### A search among crystals that contain indium for a chosen minimum direct gap

In this section I look among 13 crystals that contain indium for one whose minimum direct gap is 0.811 eV, to within 0.100 eV. Each candidate was calculated in turn with PBEsol, using VASP 6.6.1. The crystal structures used here had previously been relaxed with LDA. To guide the search, I use the mean atomic mass, which is known for all candidates and given below.

| candidate | mean atomic mass (u) |
|---|---|
| Ga5InN6 (P-3m1) | 46 |
| Al5InN6 (P-3m1) | 28 |
| ScAlGaInO6 (R3) | 35 |
| In4SeS5 (C2) | 70 |
| GaInN2 (P3m1) | 53 |
| InPb2SbO6 (P4/mmm) | 75 |
| NbInPb2O6 (P4/mmm) | 72 |
| AlGaInAs3 (P3m1) | 73 |
| AlIn2Sb3 (I-4m2) | 104 |
| Al2InBAs4 (Pm) | 60 |
| Sc5InN6 (P-3m1) | 35 |
| La2GaInO6 (R-3) | 56 |
| AlIn3As4 (Cm) | 84 |

To choose among the candidates, I rely on a trend seen in earlier results for crystals that contain indium: where the mean atomic mass is higher, the minimum direct gap is mostly smaller.

For AlGaInAs3, the first candidate, I obtain 0.307 eV.

The result is below the target. Moving to a lower mean atomic mass, I took Al2InBAs4, at 60 u, which gives 0.517 eV.

A straight line through the last two results puts the target at a mean atomic mass of about 42 u. Of the remaining candidates, Ga5InN6 comes nearest, at 46 u, and it gives 0.764 eV.

With this, I have found the crystal sought. The search took three runs.